Tuning the maximum gap near the Fermi level of AlBiO3 (R3c) through the share of Bi replaced by Sb

My goal was a maximum gap near the Fermi level of 4.093 eV for AlBiO3 (R3c), within 0.020 eV, by adjusting the share of Bi replaced by Sb. I did the calculations in the unnamed plane-wave code at the HSE06 level. Runs are possible only at 0, 7.14, 12.5 and 25 %.

My first run, at 0 %, gave 4.229 eV.

The value from my first run was too high, and that run had used the last setting available in that direction. That left one side only, so I tried 7.14 % and got 4.096 eV.

This meets the target of 4.093 eV within the tolerance, and I ended the search after two runs.